**Search of crystals of four elements for a specified value of Young's modulus**

From a set of 15 crystals of four elements, a crystal with a Young's modulus of 69.0 GPa is sought, with a tolerance of 3.0 GPa. The Young's modulus is computed for one candidate at a time using PBE+D4 in CP2K. The following table gives the formation energy of each candidate, taken from previous calculations.

```
candidate    structure  formation energy (eV/atom)
NaCaIn3P4        P-43m                      -0.317
CdHgTeS           Pmm2                      -0.320
AlInSbAs          Pmm2                      -0.156
Li2CdSiSe4         I-4                      -0.790
Al6Sb2As3P          Cm                      -0.327
NaSrIn3P4        P-43m                      -0.268
In4TeSe2S         P3m1                      -0.458
In4SbAsP2        P-4m2                      -0.127
BaInIO2           Cmcm                      -1.944
Al3InSb2As2       Amm2                      -0.188
In3SbAsP            Cm                      -0.126
Al3GaSb3P         Amm2                      -0.172
Zn3HgSe2S2        P3m1                      -0.630
AlBBiAs           P3m1                       0.229
Al4TeSe2S         P3m1                      -0.616
```

Among crystals of four elements, a higher formation energy has mostly been found together with a higher Young's modulus in earlier results, and the search is directed accordingly.

The first calculation is carried out for NaCaIn3P4 and yields a Young's modulus of 48.2 GPa.

Being below the target, this result points to a crystal with a higher formation energy. AlBBiAs, whose formation energy is 0.229 eV/atom, gives 118.7 GPa.

A straight line through the last two results places the target at a formation energy of about -0.156 eV/atom. Of the remaining candidates, AlInSbAs comes closest, at -0.156 eV/atom, and gives 70.3 GPa.

This is the crystal that was sought, and the search concludes here.